**Finding the pressure that gives Ta2SiGe (Pmmm) a target mean nearest-neighbour distance**

Goal: a mean nearest-neighbour distance of 2.6029 Å (tolerance 0.0010 Å) for Ta2SiGe (Pmmm), by adjusting the pressure. Method: PBE in VASP. Only the settings 0, 1.5, 3 and 6 GPa are open to me for calculations.

The first run, at 3 GPa, gave 2.6140 Å.

The value so far is too high. Since pressure usually brings the atoms closer together, I moved to 6 GPa, which gave 2.6030 Å.

The result lies within the tolerance of the target, so no further runs are needed.